Crystals that contain niobium screened for a given density of states near the Fermi level

Calculations with vdW-DF-C09 in SIESTA were run one candidate at a time to find which of 11 crystals that contain niobium had a density of states near the Fermi level of 0.21 states/eV per atom, within 0.03 states/eV per atom.

The volume per atom of each candidate was already known from earlier calculations and is listed below.

```
candidate   structure  volume per atom (Å³)
NbTe2        P6_3/mmc                  26.6
NbWO4           I-4m2                  11.1
KNb2BiO6        I-42m                  13.0
Nb2TeS3          P3m1                  20.4
BaNb2SnO6      P4/mmm                  13.4
NbWC             P3m1                  13.1
Ba2NbPbO6      P4/mmm                  15.4
NbAgP2           R-3m                  16.8
Nb3Si      Cu3Au type                  16.5
TaNbN2           P3m1                  12.9
NbMoO5           Amm2                  13.5
```

For crystals that contain niobium, earlier results had shown that the volume per atom and the density of states near the Fermi level mostly rose together, with a larger volume per atom giving a higher density of states near the Fermi level. We relied on this when choosing.

1. The first candidate was NbTe2, whose density of states near the Fermi level came out at 1.05 states/eV per atom.
2. Because the last result was too high, Nb3Si, with a smaller volume per atom of 16.5 Å³, was calculated next and gave 1.02 states/eV per atom.
3. With the result too high, we chose NbWO4, whose volume per atom of 11.1 Å³ was smaller. Its calculation gave 0.23 states/eV per atom.

NbWO4 met the target of 0.21 states/eV per atom with 0.23 states/eV per atom, after three runs.